## A screen of crystals that contain indium for a chosen elastic constant C12

Among 11 crystals that contain indium, we look for an elastic constant C12 of 37.84 GPa within 4.00 GPa. Candidates are run one after another with PBE in the unnamed code. Below, each candidate is listed with its volume per atom from earlier calculations.

<table>
<tr><th>candidate</th><th>structure</th><th>volume per atom (Å³)</th></tr>
<tr><td>ScInN2</td><td>P4/nmm</td><td>12.28</td></tr>
<tr><td>Sc3InN4</td><td>I4/mmm</td><td>11.89</td></tr>
<tr><td>Al2InSbP2</td><td>P3m1</td><td>25.57</td></tr>
<tr><td>GaIn2SbAs2</td><td>P-3m1</td><td>24.03</td></tr>
<tr><td>GaInS3</td><td>R-3</td><td>20.77</td></tr>
<tr><td>GaInSbP</td><td>R3m</td><td>28.14</td></tr>
<tr><td>In2SbAs</td><td>R3m</td><td>33.01</td></tr>
<tr><td>InCuSe2</td><td>P6_3/mmc</td><td>27.58</td></tr>
<tr><td>Sc3InO6</td><td>R-3</td><td>12.24</td></tr>
<tr><td>GaInAsP</td><td>R3m</td><td>25.09</td></tr>
<tr><td>GaInHgTe4</td><td>I-4</td><td>35.88</td></tr>
</table>

Earlier results for crystals that contain indium show that those with a larger volume per atom mostly have a lower elastic constant C12. This guides the choice of candidates. First up is ScInN2: 63.37 GPa. Above target, so we choose a larger volume per atom. GaInS3 (20.77 Å³) gives 68.89 GPa. The rule of thumb fails for GaInS3, whose result moved away from the target. Volume per atom is not everything, so we keep going. With the result too high, we turn to InCuSe2, which has a larger volume per atom (27.58 Å³). Result: 26.64 GPa. The linear estimate from the last two results is a volume per atom of about 25.77 Å³. Al2InSbP2, with 25.57 Å³, is nearest among those left and gives 37.61 GPa. This crystal is the one sought, so the search ends after four runs.